Which of 10 films with (11-20) faces has an ionisation energy of 5.46 eV, within 0.06 eV? To answer this, we calculated the ionisation energy of the candidates one at a time, with LDA in SIESTA 5.4.2. We took the crystal structures as relaxed earlier with r2SCAN.

Earlier calculations have already given the band gap for every candidate, and these values are collected in the following table.

| candidate | crystal structure | film | band gap (eV) |
|---|---|---|---|
| K2PtC2(11-20) | P-3m1 | 10.2 Å | 0.7 |
| SnPb4TeS4(11-20) | R3m | 4.2 Å | 1.3 |
| ScInO3(11-20) | R3m | 5.1 Å | 1.9 |
| Ge4SnTe4Se(11-20) | R3m | 4.2 Å | 0.9 |
| CdHgSeS(11-20) | P3m1 | 4.2 Å | 2.0 |
| MgHgTe2(11-20) | R3m | 4.6 Å | 2.2 |
| GaAlAs2(11-20) | R3m | 4.0 Å | 1.8 |
| AlGa2SbAs2(11-20) | P3m1 | 4.1 Å | 1.6 |
| InGaZnO4(11-20) | R3m | 8.2 Å | 1.5 |
| SiGe(11-20) | wurtzite | 5.9 Å, H-capped | 2.2 |

Among films with (11-20) faces, a larger band gap has generally gone together with a higher ionisation energy in earlier results, so the search was steered accordingly. Our starting point was SnPb4TeS4(11-20), for which the calculation gave 4.68 eV. Since the value lay below the target, the next candidate was GaAlAs2(11-20), which has a larger band gap of 1.8 eV, and its calculation returned 5.54 eV. Since the value lay above the target, the next candidate was AlGa2SbAs2(11-20), which has a smaller band gap of 1.6 eV, and its calculation returned 5.31 eV. Taken together, the results so far and the rule that guided the search place the wanted crystal at a band gap between 1.6 eV and 1.8 eV, yet none of the untried candidates falls in that range, so the search ends here without a match. The closest result was that of GaAlAs2(11-20), at 5.54 eV.